This search looked among 13 crystals that contain aluminium for one with a formation energy of -0.755 eV/atom, within 0.060 eV/atom. Candidates were calculated one after another using MACE-MPA-0 in MACE. Earlier calculations had already given the volume per atom for every candidate, as shown in the following table.

```
candidate,volume per atom (Å³)
AlNi2Mo (Heusler),12.91
Y2Sc4AlGa3In2N12 (C2),11.68
Sc2AlGa2N5 (I4mm),10.35
AlGa2As3 (I-4m2),23.55
AlB3As2N2 (P3m1),11.41
AlCuIr (P3m1),13.68
Sc2AlN3 (C2/m),10.56
YAlO3 (R3m),10.30
YAlInN3 (P3m1),12.09
AlGa2BP4 (Pm),18.56
AlGaIn2As4 (P-42m),26.58
YSc2AlN4 (P2/m),11.64
Al2Ni (C2/m),13.62
```

Candidates were chosen using a trend seen in earlier results for crystals that contain aluminium, where a larger volume per atom mostly came with a higher formation energy.

1. The first candidate was Al2Ni, with a formation energy of -0.288 eV/atom.
2. The result was above the target, and the next candidate was chosen with a smaller volume per atom. This was Sc2AlN3 (10.56 Å³), which gave -1.628 eV/atom.
3. A straight line through the last two results put the target at a volume per atom of about 12.55 Å³. Of the crystals left, AlNi2Mo came nearest (12.91 Å³), and it gave -0.175 eV/atom.
4. A linear estimate from the last two results placed the target near a volume per atom of 11.97 Å³. The closest remaining candidate was YAlInN3, at 12.09 Å³, which gave -0.743 eV/atom.

With this, the crystal matching -0.755 eV/atom had been found, after four runs.